Here is how I searched 11 point defects in crystals that contain tellurium for a change in volume per atom of 2.503 %, to within 0.100 %. Each candidate was calculated separately with PBEsol in the unnamed plane-wave code.

Earlier calculations give the distance to the site's neighbours for each candidate, as follows:

\begin{tabular}{lrrr}
\hline
candidate & crystal structure & defect & mean distance to neighbours (Å) \\
\hline
ZnInAsTe & R3m & Br-doped, cell of 28 atoms & 2.82 \\
CdHgTeS & R3m & Ag-doped, cell of 28 atoms & 2.63 \\
CdCuAgSiTe4 & I-4 & Bi-doped, cell of 40 atoms & 2.95 \\
Cu2HgSiTe4 & I-42m & Sb-doped, cell of 40 atoms & 2.85 \\
Mg2InAgTe4 & I-42m & Ga-doped, cell of 32 atoms & 2.65 \\
Mg2AlAgTe4 & I-42m & Zn-doped, cell of 40 atoms & 2.62 \\
Sc2GeTe2Se2 & Imm2 & Li-doped, cell of 35 atoms & 2.83 \\
ZnTe & zinc blende & 6.25\% Ga & 2.75 \\
Zn5HgTe5Se & P3m1 & Ga-doped, cell of 36 atoms & 2.70 \\
In3CuP2Te2 & P-4m2 & Ge-doped, cell of 32 atoms & 2.57 \\
ZnHg2Te3 & C2 & Al-doped, cell of 24 atoms & 2.66 \\
\hline
\end{tabular}

I chose with one rule in mind: for point defects in crystals that contain tellurium, earlier results show the distance to the site's neighbours and the change in volume per atom mostly rise together, so a larger distance to the site's neighbours points to a larger change in volume per atom.

First up was Zn-doped Mg2AlAgTe4, at −0.257 %. That was too low. I tried Sb-doped Cu2HgSiTe4 next, with a distance to the site's neighbours of 2.85 Å, which is larger, and found 2.087 %. As the last result was too low, the search moved to a larger distance to the site's neighbours and took Bi-doped CdCuAgSiTe4 (2.95 Å), giving 2.447 %. So this is the crystal I was looking for, and I stopped after three runs.